**Finding the biaxial strain in its plane that gives GeSb2Te4 (single layer) a chosen minimum direct gap**

At which biaxial strain in its plane does the minimum direct gap of GeSb2Te4 (single layer) reach 0.609 eV, within 0.006 eV? We answer this with PBE calculations in VASP. Our calculations admit no settings other than -2, -1, 0 and +1 %.

A first calculation at 0 % returns 0.546 eV. Too low a value and only one run leave the direction open. A second calculation at -1 % returns 0.579 eV.

A straight line through the two latest runs meets the target near -1.9 %. The closest setting on offer is -2 %. It returns 0.613 eV. This meets the target 0.609 eV within the tolerance and ends the search after three runs.